# Screening crystals that contain aluminium by their band gap

This search asks which of 8 crystals that contain aluminium reaches a band gap of 2.8 eV, within 0.1 eV. We use B1WC in VASP and calculate one candidate at a time.

We do not need to calculate the mean atomic mass, because it is already known for all candidates, and the table lists it.

```
candidate   structure  mean atomic mass (u)
AlAgSe2         I-42d                 73.20
AlGaO3            R3c                 28.94
ScAlGa2O6          R3                 30.74
NaAlSe2         I-42d                 51.98
Ba2TaAlO6       Fm-3m                 57.86
NaAl2AgSe4        I-4                 62.59
AlAgO2           R-3m                 41.71
AlCuS2         Pmn2_1                 38.66
```

A useful guide here comes from earlier results for crystals that contain aluminium. In these, a higher mean atomic mass is mostly found together with a smaller band gap, and we chose candidates accordingly.

1. The first candidate is AlGaO3, and its band gap comes out as 5.7 eV.
2. Since we are above the target, we look for a higher mean atomic mass. For NaAl2AgSe4 it is 62.59 u, and the result is 2.8 eV.

With this result the crystal meets the requirement, and the search stops.